We search for the biaxial strain in the (0001) plane that brings the in-plane stress of AlCuAsCl (R3m) to 2.3 GPa ± 0.3 GPa, using PET-OMat-S in UPET. Calculations are available only at -2.4, -1.2, +1.2 and +2.4 %.

Starting from −1.2 % gives −1.4 GPa. Because more stretching needs more tensile stress, a value that is too low points to +1.2 % as the next setting. That run gives 1.3 GPa.

A straight line through the last two runs reaches the target at about +2.1 %. The nearest available setting is +2.4 %, which gives 2.4 GPa. This meets the target within the tolerance, which ends the search.